Among 16 crystals of three elements, we look for a volume per atom of 17.71 Å³ within 0.70 Å³, running MACE-MPA-0 calculations in MACE 0.3.16 for one candidate at a time. The following table gives the known mean atomic mass for each candidate.

```
candidate,mean atomic mass (u)
MgHfSi (P6_3/mmc),77.0
FeCoB (Fmmm),41.9
Y2Ga5In (I4/mmm),80.2
Ga3InSb4 (R3m),101.4
CoNi2Pd3 (Amm2),82.6
Ca2As2O7 (C2/m),31.1
NiSiGe (half-Heusler),53.1
Mg2CdAu (Heusler),89.5
ZnPbSe2 (R-3m),107.6
Nb4VN5 (P-6m2),49.3
Ti7IrSi8 (Pm),47.0
In5As2P3 (I-4m2),81.7
MnNiSi (Pnma),47.2
Lu2Pb2O7 (Fd-3m),79.7
K2SiO3 (Cmc2_1),25.7
MgZn2O3 (I-4m2),33.8
```

For crystals of three elements, earlier results show that the volume per atom mostly rises with the mean atomic mass, with a higher mean atomic mass giving a larger volume per atom. This steers the search.

First we calculate Ga3InSb4 and obtain 31.37 Å³. We are above the target and move to a lower mean atomic mass: Ti7IrSi8, at 47.0 u, yields 14.50 Å³. The linear estimate through the last two points is a mean atomic mass of 57.4 u. The nearest candidate still open is NiSiGe, with 53.1 u. The result is 14.83 Å³. The result is too low, so we move to a crystal with a higher mean atomic mass: MgHfSi, with 77.0 u. It gives 17.54 Å³. The result identifies this crystal as the one sought, which completes the search.